### Searching crystals that contain zirconium for a target elastic constant C33

The target is an elastic constant C33 of 297.5 GPa, within 7.0 GPa, and the candidates are 11 crystals that contain zirconium. Calculations with SevenNet-l3i5 in SevenNet are run for one candidate after another. The table below lists the mean nearest-neighbour distance of each candidate, taken from earlier calculations.

| candidate | mean nearest-neighbour distance (Å) |
|---|---|
| ZrHf2TiS8 (P-42m) | 2.49 |
| ZrTiGe2O6 (P4/mmm) | 2.09 |
| ZrHfTiGeO8 (I-4) | 1.88 |
| ZrNbC (P3m1) | 2.24 |
| Zr2HfGeSe8 (P-42m) | 2.64 |
| Zr3Hf3AlPb (R-3) | 2.85 |
| Ba3Zr2Nb2O12 (R-3m) | 2.19 |
| LiZrSiAs (P4/nmm) | 2.64 |
| ZrHf2TiN4 (P4mm) | 2.20 |
| Zr4Ti4Ag3Hg (I4mm) | 2.91 |
| Sr2ZrRuO6 (P4/mmm) | 2.19 |

Earlier results for crystals that contain zirconium show that those with a larger mean nearest-neighbour distance mostly have a lower elastic constant C33. The next candidate is chosen with this in mind. The first crystal to be calculated is ZrHf2TiS8, and the result is 157.2 GPa. Since the value is too low, a candidate with a smaller mean nearest-neighbour distance is chosen next. This is ZrTiGe2O6, whose mean nearest-neighbour distance is 2.09 Å, and its result is 297.1 GPa. This value matches 297.5 GPa within the tolerance, so this crystal is the one that was looked for.